A search of crystals that contain niobium for a prescribed density of states near the Fermi level

The question is which of 13 crystals that contain niobium has a density of states near the Fermi level of 0.295 states/eV per atom, within 0.020 states/eV per atom. The density of states near the Fermi level is calculated for one candidate at a time with r2SCAN in GPAW 26.7.0. Values of the volume per atom are available for every candidate from prior calculations. They are given in the table.

| candidate | structure | volume per atom (Å³) |
|---|---|---|
| NbAlCuRu | Pmmm | 14.53 |
| NbMoSi2 | R-3m | 16.23 |
| Nb3In | Pm-3n | 18.67 |
| NbC | NiAs type | 11.19 |
| Nb2PtW | Amm2 | 16.73 |
| Nb3Ga2W3 | R32 | 16.23 |
| Ta3Nb3Zn4 | Amm2 | 16.40 |
| NbMoC2 | Pmm2 | 10.92 |
| ZrNbRe2 | C2/m | 16.79 |
| Ta2Nb4CN2 | C2 | 13.56 |
| TaNbP2 | Pmmn | 16.21 |
| HfNbPb2O6 | Fm-3m | 13.71 |
| NbP | rock salt | 16.26 |

The selection relies on a trend found earlier for crystals that contain niobium: a larger volume per atom mostly accompanies a higher density of states near the Fermi level.

1. The first calculation, for ZrNbRe2, yields a density of states near the Fermi level of 0.522 states/eV per atom.
2. Being above the target, the result points to a crystal with a smaller volume per atom. For NbAlCuRu, with 14.53 Å³, the calculation gives 0.447 states/eV per atom.
3. Too high a result calls for a smaller volume per atom. The candidate Ta2Nb4CN2, at 13.56 Å³, gives 0.304 states/eV per atom.

This crystal is therefore the one sought, and the search ends.